We search among 12 films with (11-20) faces for one with an ionisation energy of 4.67 eV within 0.05 eV, computing one candidate after the other with PBE in the unnamed code. We start from the band gap of the candidates, which earlier calculations provide and the following table shows.

```
candidate           crystal structure                    film  band gap (eV)
MgZn2O3(11-20)                   P3m1                   4.9 Å            1.9
SnPbTeS(11-20)                    R3m                   4.4 Å            1.3
GaInAsN(11-20)                    R3m                   7.4 Å            0.2
LiCuS(11-20)                 P6_3/mmc                   9.7 Å            2.1
Cd3Hg2Se2S3(11-20)                R3m                   6.4 Å            1.2
Ga2SbAs(11-20)                    R3m                  10.6 Å            0.5
ZnCd3Te2Se2(11-20)               P3m1                  11.1 Å            1.3
Al4SbAsP2(11-20)                  R3m                   8.1 Å            0.9
GePb4C3(11-20)                   P3m1                   7.9 Å            0.2
BeCdTeSe(11-20)                  P3m1                   6.2 Å            2.0
CdTe(11-20)                  wurtzite                  11.7 Å            1.4
BaSr2MgO4(11-20)                    –  8 Å, Mg at the surface            1.7
```

Among films with (11-20) faces, a larger band gap mostly goes with a higher ionisation energy, according to earlier results. This guides our choice of candidates.

The search begins with BeCdTeSe(11-20) and obtains 5.69 eV. Since the value is too high, we choose Al4SbAsP2(11-20), with a smaller band gap of 0.9 eV, and obtain 5.17 eV. Too high, so we turn to a smaller band gap and pick Ga2SbAs(11-20) (0.5 eV). The result is 4.67 eV. With this the target 4.67 eV is reached, and this crystal is our answer. The search uses three runs.